At which share of Ta replaced by Cr does the density of states near the Fermi level of Ta5NbC6 (Pmmm) reach 0.448 states/eV per atom, within 0.020 states/eV per atom? We answer this with calculations using LDA in Quantum ESPRESSO 7.5. Before these calculations, the crystal structures had been relaxed with a different method, PBEsol. For this question, the runs are limited to 40, 60, 80 and 100 %. Other settings cannot be computed here.

We start at 80 % and get 0.749 states/eV per atom. Since the value is too high and we do not yet know which way to go, we add a run at 40 %, which gives 0.460 states/eV per atom. Good, that lies within the tolerance of the target value. The search ends here.